We sought the shear strain between [110] and [001] at which the mean nearest-neighbour distance of Ag (fcc) reaches 2.8465 Å, within 0.0020 Å, using EAM calculations in LAMMPS. Within this study, runs can be made at 0, +1.5, +3 and +4.5 % and at no other setting.

At 0 %, the initial calculation yields 2.8921 Å. +3 % was tried next, because the first run, made at the end of the range of settings, gave a value that was too high and left candidates on one side only. It gave 2.8615 Å. From a straight line through the two most recent points, the target lies at roughly +4.5 %. At +4.5 %, the closest setting available, we obtain 2.8462 Å. This lies within the tolerance, and the search for 2.8465 Å ended after three runs.

All calculations from this search appear in the following table, in the order in which they were run.

| strain (%) | mean nearest-neighbour distance (Å) |
|---|---|
| 0 | 2.8921 |
| 3 | 2.8615 |
| 4.5 | 2.8462 |